One candidate at a time, PBE calculations in SIESTA are used to find which of 13 crystals that contain aluminium reaches a minimum direct gap of 1.92 eV, to within 0.20 eV. Values of mean nearest-neighbour distance for the candidates are known from earlier calculations and are given in the following table.

```
candidate          mean nearest-neighbour distance (Å)
La2ScAlO6 (Fm-3m)                                2.086
Y2ScAlN4 (P2/m)                                  2.269
AlIn2N3 (Imm2)                                   2.006
MgZnAl4O8 (F-43m)                                1.944
YSc2Al2N5 (Cm)                                   2.117
AlGaInAs3 (Cm)                                   2.520
Y2Sc3Al2N7 (Imm2)                                2.186
AlBN2 (P-4m2)                                    1.704
ScAlN2 (P4/mmm)                                  2.167
AlGaAu2S4 (I-4)                                  2.367
AlGaIn2N4 (Cm)                                   2.001
LaAl2BiO6 (R32)                                  2.036
La2ScAlO6 (R-3)                                  2.050
```

Earlier results for crystals that contain aluminium show that those with a larger mean nearest-neighbour distance mostly have a smaller minimum direct gap. This trend, which holds for crystals that contain aluminium, was used to guide the choice.

1. La2ScAlO6 (R-3) is calculated first: 4.31 eV.
2. This is too high, so a crystal with a larger mean nearest-neighbour distance is taken next: Y2ScAlN4, with 2.269 Å. It gives 0.28 eV.
3. A straight line through the last two results puts the target at a mean nearest-neighbour distance of about 2.180 Å. Of those left, Y2Sc3Al2N7 comes nearest (2.186 Å) and gives 0.72 eV.
4. To raise the value, La2ScAlO6 (Fm-3m) is calculated (mean nearest-neighbour distance 2.086 Å, smaller): 3.18 eV.
5. From a straight line through the latest two points, a mean nearest-neighbour distance of about 2.137 Å is expected. YSc2Al2N5 (2.117 Å) is calculated next: 1.45 eV.

Search closed without a match. From the results so far and the rule used to guide the search, the wanted crystal is expected to have a mean nearest-neighbour distance between 2.086 Å and 2.117 Å, but none of the untried candidates falls in that range. The closest result was obtained for YSc2Al2N5, at 1.45 eV. Runs made: five runs.